**Crystals of space group P3m1 screened by elastic constant C33**

Among 12 crystals of space group P3m1, one with an elastic constant C33 of 358 GPa, within 20 GPa, was sought. Each candidate was calculated in turn with PBEsol in CP2K.

For each candidate, the mean nearest-neighbour distance from earlier calculations is given here.

```
candidate  mean nearest-neighbour distance (Å)
Al2InN3                                   1.93
MoSiC2                                    1.93
Pb2SbI                                    3.18
Al2GaN3                                   1.91
ZnSnN2                                    2.06
Pb2SbBr                                   3.12
CdPbSe2                                   2.73
GaIn2AsP2                                 2.48
ZnSiN2                                    1.78
Zn4TeSeS2                                 2.40
Pb2SbCl                                   3.06
CdGeSbN                                   2.17
```

Candidates were chosen using a trend seen in earlier results for crystals of space group P3m1, where a larger mean nearest-neighbour distance mostly came with a lower elastic constant C33. The search began with Pb2SbCl, whose elastic constant C33 came out as 33 GPa. Since the value was too low, ZnSnN2 was calculated next, as its mean nearest-neighbour distance of 2.06 Å was smaller. The result was 231 GPa. The result was below the target, and the next candidate was chosen with a smaller mean nearest-neighbour distance. This was ZnSiN2 (1.78 Å), which gave 397 GPa. From the last two results, a straight line pointed to a mean nearest-neighbour distance of about 1.85 Å. The remaining crystal closest to this was Al2GaN3, with 1.91 Å. Its result was 413 GPa. Against expectation from the mean nearest-neighbour distance, the result for Al2GaN3 moved away from the target. The search continued with other candidates. Being too high, this pointed to a crystal with a larger mean nearest-neighbour distance. The choice was Al2InN3, with 1.93 Å, and it gave 369 GPa. This was the crystal that had been looked for, and the search ended after five runs.